To find a crystal among 11 films with (111) faces with an ionisation energy of 4.1 eV to within 0.2 eV, sequential HSE06@PBE calculations were carried out in GPAW 26.7.0. The calculations were carried out on structures relaxed with PBE. The band gap of each candidate, known from earlier calculations, is listed below.

```
candidate,crystal structure,film,band gap (eV)
CdF2(111),fluorite,19.0 Å,5.0
SrF2(111),fluorite,10.1 Å,8.3
Cs2SnCl6(111),Fm-3m,6.2 Å,4.2
K2PtBr6(111),Fm-3m,18.3 Å,2.3
Mg2Ge(111),antifluorite,7.4 Å,1.1
CsRbS(111),–,"9 Å, Cs at the surface",2.4
Si4F(111),–,"13 Å, H-capped, F at the surface",1.5
C(111),diamond,"10.3 Å, H-capped",3.5
K2PtCl6(111),Fm-3m,5.8 Å,3.5
Ca2ClF3(111),–,"13 Å, Cl at the surface",6.8
Ca2BrF3(111),–,"13 Å, Br at the surface",5.4
```

Candidates were chosen according to earlier findings for films with (111) faces, in which a larger band gap mostly accompanied a higher ionisation energy.

1. The first candidate was CsRbS(111), with a calculated ionisation energy of 3.2 eV.
2. To raise the result, we selected C(111), whose band gap of 3.5 eV was larger, and obtained 4.1 eV.

The result met the target of 4.1 eV within the tolerance, and this crystal was taken as the one sought.